At which strain along [0001] under uniaxial stress the uniaxial stress of ScGa2InN4 (P3m1) reaches -2.08 GPa, within 0.20 GPa, is determined below by a series of PBEsol calculations in the unnamed code. The available runs are restricted to the settings -1, -0.5, +0.5 and +1 %.

At +0.5 %, the first run yields 1.11 GPa. As the current value is too high and more stretching needs more tensile stress, the search moves to -0.5 %. The result there is -1.09 GPa.

The last two results, joined by a straight line, reach the target at roughly -0.95 %. At -1 %, the nearest available setting, the result is -2.15 GPa. The result agrees with the target of -2.08 GPa within the tolerance, so no further run is needed.